Setting the lattice parameter c of Si2Ge3Sn3 (P3m1) by adjusting the pressure

This section determines the pressure for which Si2Ge3Sn3 (P3m1) attains a lattice parameter c of 13.696 Å, to within 0.020 Å, using PBEsol calculations in GPAW 26.7.0. Only the settings 0, 1.5, 3 and 6 GPa are available for the runs.

As a starting point, a run at 0 GPa yields 13.892 Å. So far the value is too high. Since pressure usually shortens the lattice parameters, the next setting should lie on the side that corrects this, and 3 GPa was chosen. It gave 13.683 Å. This is within the tolerance, and the search ends here after two runs. A closer estimate follows from interpolating between the runs, which gives about 2.81 GPa for exactly 13.696 Å.